We determine the thickness of a film with (0001) faces at which the mean nearest-neighbour distance of Ga2O3 (R-3c) reaches 1.8958 Å, within 0.0010 Å, using PBEsol calculations in Quantum ESPRESSO 7.5. Calculations are available only at 6.7, 9, 11.2 and 13.4 Å.

The calculation at 6.7 Å, the starting point, gives 1.8679 Å. Because the first run, at the end of the range, produced a value below the target, the search continued on the only side left. The run at 9 Å gave 1.8803 Å. The last step went the right way, yet not far enough. A further run at 13.4 Å gives 1.8958 Å. With this, the search for 1.8958 Å is complete after three runs.